Among 12 crystals of space group Cm, we look for one with a band gap of 0.4 eV, within 0.1 eV, calculating the band gap with LDA in GPAW for one candidate at a time. The crystal structures had been relaxed with PBE before these calculations. The mean atomic mass is already known for every candidate and is listed below.

| candidate | mean atomic mass (u) |
|---|---|
| Ga2AsP | 61.3 |
| ScAlGa6In4N12 | 46.6 |
| Sc2TaNbO8 | 41.0 |
| ScInS3 | 51.2 |
| Ga4SbAsP2 | 67.2 |
| Ga5InP6 | 54.1 |
| Ga5AsP2N2 | 51.3 |
| TiTa2Co8Ir | 89.5 |
| Sr2Pb2As3Cl3 | 92.1 |
| AlGa2InO6 | 37.7 |
| AlGa4P5 | 46.1 |
| AlGaIn2As2P2 | 67.3 |

Among crystals of space group Cm, a higher mean atomic mass has mostly gone together with a smaller band gap in earlier results. This trend guides which candidate we try next.

We begin with Ga2AsP, whose band gap comes out at 0.7 eV. The value lies above the target, so we move to AlGaIn2As2P2, whose higher mean atomic mass of 67.3 u should help. It gives 0.4 eV. This is close enough to 0.4 eV to satisfy the tolerance, and we take this crystal as the result.